SiGe4SnN8 (R3m): biaxial strain in the (0001) plane required for a given in-plane stress

Question: at which biaxial strain in the (0001) plane does the in-plane stress of SiGe4SnN8 (R3m) reach 3.4 GPa, within 0.6 GPa? Answered by calculations with r2SCAN in the unnamed code. Restriction: the setting is limited to -1, -0.5, +0.5 and +1 %.

First result, at +1 %, is 5.8 GPa.

The value is too high. Given that more stretching needs more tensile stress, the appropriate next setting is +0.5 %. The run with +0.5 % gives 3.0 GPa.

The target is 3.4 GPa, and this result is within the tolerance. Total: two runs.